It was to be determined which of 9 films with (10-10) faces has a surface energy of 1.34 J/m² within 0.10 J/m². Candidates were calculated one after the other using Quantum ESPRESSO at the PBEsol level. For each candidate, the mean nearest-neighbour distance was determined in earlier calculations. These values are listed in the following table.

| candidate | crystal structure | film | mean nearest-neighbour distance (Å) |
|---|---|---|---|
| Zn2SeS(10-10) | P6_3mc | 13.4 Å | 2.31 |
| TiTa2C3(10-10) | P-3m1 | 5.4 Å | 2.01 |
| Ir(10-10) | hcp | 14.1 Å | 2.66 |
| KSnAs(10-10) | P6_3mc | 3.6 Å | 2.78 |
| BN(10-10) | wurtzite | 11.0 Å | 1.51 |
| In3Ag2(10-10) | P-3m1 | 12.2 Å | 2.81 |
| MgScPtSi(10-10) | P6_3mc | 7.5 Å | 2.57 |
| Ta2V3Si(10-10) | P6_3/mmc | 12.7 Å | 2.51 |
| CrTe(10-10) | NiAs type | 7.0 Å | 2.77 |

Earlier results for films with (10-10) faces show that those with a larger mean nearest-neighbour distance mostly have a lower surface energy. This is used to guide the choice of candidates.

A first calculation for CrTe(10-10) gave 0.57 J/m². Since the last result was too low, a candidate with a smaller mean nearest-neighbour distance was taken. For Ta2V3Si(10-10) (2.51 Å), 3.03 J/m² was obtained. Drawing a straight line through the previous two results pointed to a mean nearest-neighbour distance of about 2.69 Å. Among those left, Ir(10-10) (2.66 Å) was closest. Its result was 2.70 J/m². The search was ended without a match. From the results obtained so far and the rule by which the search was guided, the mean nearest-neighbour distance of the wanted crystal is expected to lie between 2.66 Å and 2.77 Å, but none of the untried candidates falls in that interval. The closest result was obtained for CrTe(10-10), with 0.57 J/m².